The goal is a volume per atom of 12.144 Å³ for AlIn3N4 (C2/m), within 0.010 Å³. The setting varied is the strain along [010] under uniaxial stress. Calculations use PBE in CP2K. Runs are possible only at the following settings: -1, 0, +1 and +2 %.

The starting setting is 0 %. The calculated value there is 12.070 Å³.

The value so far is too low. Since stretching a crystal usually gives it more volume, the next setting is taken from the side this points to. That setting is +1 %. It gives 12.138 Å³. The result matches the target of 12.144 Å³ within the tolerance. No further runs are needed.